Which of these 16 crystals that contain arsenic has a formation energy of -0.8180 eV/atom, within 0.0300 eV/atom? To find out, I calculate the formation energy for one candidate at a time with PBE in Quantum ESPRESSO.

Here is the volume per atom of each candidate, as known from earlier calculations:

```
candidate       structure  volume per atom (Å³)
In6As5P                Cm                29.055
In6SbAsP2N2          P3m1                24.625
Al2AsP                 Pm                22.162
ZnGaHgAs2            P2/m                22.152
TiCoAs       half-Heusler                14.719
GaBAs2                R3m                18.665
In4AsP3              Amm2                27.159
RbLaMn4As4           C2/m                21.401
Al6SbAs2P3           P3m1                23.133
Ga5As2P3              R3m                21.971
Ga7SbAs2P4            R3m                22.863
HfTi3As3C             R3m                16.127
Ga3AsP2                Cc                21.734
InAs          zinc blende                29.591
RbWAs2F            P4/mmm                22.076
Ga5SbAs2P2            R3m                23.791
```

Among crystals that contain arsenic, a larger volume per atom has mostly gone with a higher formation energy in earlier results. That helped decide which candidate to try.

The first candidate was GaBAs2, with a formation energy of 0.0357 eV/atom.

The value is too high, so the next choice was TiCoAs, whose volume per atom is smaller at 14.719 Å³. It came out at -0.8109 eV/atom.

That matches the target of -0.8180 eV/atom within the tolerance, so this is the crystal I was looking for. It took two runs to find it.